### Screening films with (001) faces that contain oxygen for a target band gap

Using r2SCAN+D3(BJ)-ATM in the unnamed code, we calculate the band gap of 9 films with (001) faces that contain oxygen one at a time until we find one at 3.6 eV, within 0.2 eV.

For each candidate, the mean nearest-neighbour distance is known from previous calculations, as listed below.

```
candidate          crystal structure                     film  mean nearest-neighbour distance (Å)
Zr5Si5Se4O16(001)                  –  13 Å, Se at the surface                               1.8099
LaScO3(001)                     Pnma                    8.5 Å                               2.1174
LaBiO4(001)                     C2/c                    4.1 Å                               2.1459
SiGeN2O(001)                    P2_1                    9.6 Å                               1.6912
Zr5Si5S4O16(001)                   –   13 Å, S at the surface                               1.7907
Cs2O(001)                       Pnnm                   10.5 Å                               2.8193
ThGeO4(001)                   I4_1/a                   11.5 Å                               1.8618
SiO2(001)                   P4_2/mnm                    8.1 Å                               1.6850
CaSO4(001)                      Cmcm                   10.5 Å                               1.6163
```

For films with (001) faces that contain oxygen, previous results suggest that the mean nearest-neighbour distance and the band gap tend to move in opposite directions: a larger mean nearest-neighbour distance mostly means a smaller band gap. The search makes use of this.

We started with Zr5Si5S4O16(001), which gives 1.7 eV. Since the value is too low, we picked CaSO4(001), which has a smaller mean nearest-neighbour distance of 1.6163 Å. The result is 6.3 eV. A straight line through the last two results puts the target at a mean nearest-neighbour distance of about 1.7187 Å. Of the remaining candidates, SiGeN2O(001) (1.6912 Å) comes nearest, and it gives 3.2 eV. The last two results define a straight line that reaches the target at a mean nearest-neighbour distance of about 1.6815 Å. Among those left, SiO2(001) is closest (1.6850 Å), and its result is 3.5 eV. This time the result is within the tolerance: SiO2(001) has 3.5 eV, found after four runs.